At which biaxial strain in the (100) plane does the volume per atom of SrCuO2 (P4/mmm) come to 12.60 Å³, within 0.03 Å³? This was determined from HSE06 calculations in the unnamed plane-wave code. Calculations can be carried out at -3.6, -2.4, -1.2 and 0 % only.

A first calculation was made at 0 %, giving 13.19 Å³. The value so far is too high. Since stretching a crystal usually gives it more volume, the next run uses -1.2 %, which gives 13.00 Å³. A straight line through the last two runs reaches the target at about -3.7 %. The nearest available setting is -3.6 %, which gives 12.61 Å³. The target of 12.60 Å³ is thus met within tolerance, and the search stops here.